## Screening crystals of space group Cmm2 for a target formation energy

Using SevenNet-0 in SevenNet, candidates from 10 crystals of space group Cmm2 are calculated one after another to find a formation energy of -3.187 eV/atom, within 0.100 eV/atom. Earlier calculations give the mean nearest-neighbour distance of each candidate, as listed below.

| candidate | mean nearest-neighbour distance (Å) |
|---|---|
| CdPb3Te2S2 | 2.904 |
| Mg3CdTe2S2 | 2.586 |
| Al5Cu4Ag3 | 2.565 |
| Ti2IrRuO8 | 1.955 |
| CdHg3Te2S2 | 2.681 |
| ZrHfTi2O8 | 1.989 |
| Al5Co3Cu4 | 2.388 |
| TiGeSn2O8 | 1.966 |
| ZrTi2GeO8 | 1.954 |
| Zr3HfNb2Zn6 | 2.756 |

Earlier results for crystals of space group Cmm2 show that those with a larger mean nearest-neighbour distance mostly have a higher formation energy, and this guides the choice. First in line is CdPb3Te2S2, whose formation energy is -0.430 eV/atom. Since the result is above the target, the next candidate has a smaller mean nearest-neighbour distance. The choice is ZrHfTi2O8 (1.989 Å), which gives -3.239 eV/atom. With this result, the crystal sought has been found.